**Finding the biaxial strain in the (001) plane for a target density in GeSnO4 (P2_1/c)**

We look for the biaxial strain in the (001) plane at which GeSnO4 (P2_1/c) has a density of 6.368 g/cm³. A deviation of up to 0.010 g/cm³ is accepted. The calculations use MACE-MPA-0 in MACE. The only settings that can be computed are 0, +1, +2 and +3 %.

The first run is at +3 %. It gives 6.119 g/cm³. The current value is too low. From physics, stretching a crystal usually lowers its density. The search therefore moves to +1 %. This run gives 6.286 g/cm³. A straight line through the two latest runs suggests about 0.0 %. The run is made at 0 %, the closest available setting. It gives 6.370 g/cm³. This is within the tolerance of the target. The search stops here.